For MnAlCo2 (Heusler), I searched for the biaxial strain in the (110) plane that sets its density of states near the Fermi level to 0.560 states/eV per atom, within 0.004 states/eV per atom, using r2SCAN in GPAW 26.7.0. All structures were first relaxed with PBEsol, and the calculations start from those. I could only run the calculations at -1.6, -0.8, 0, +0.8 and +1.6 %, so the answer has to come from those settings.

I began with 0 %, which gives 0.517 states/eV per atom.

Since the value is too low and one run cannot show the direction, I added a run at -1.6 %. It gives 0.481 states/eV per atom.

A straight line through the last two runs reaches the target at about +1.91 %. The nearest setting available is +1.6 %, and it gives 0.563 states/eV per atom.

That result lies within the tolerance, so three runs were all it took.